The question was at which strain along [010] under uniaxial stress the band gap of Ga2AsP (Pmc2_1) would reach 1.376 eV, within 0.020 eV, and we answered it with HSE06@PBE calculations in GPAW. We did not relax the structures in these runs. That had been done beforehand with PBE. Only the settings 0, +1.2, +2.4 and +3.6 % are admissible for the calculations.

Our first try was at +3.6 %, which came out at 1.221 eV. That first run, at the outermost setting, gave a value that was too low. Nothing lay past it, so we went the other way to +2.4 %, and the result was 1.365 eV. That landed within the tolerance, which ended the search.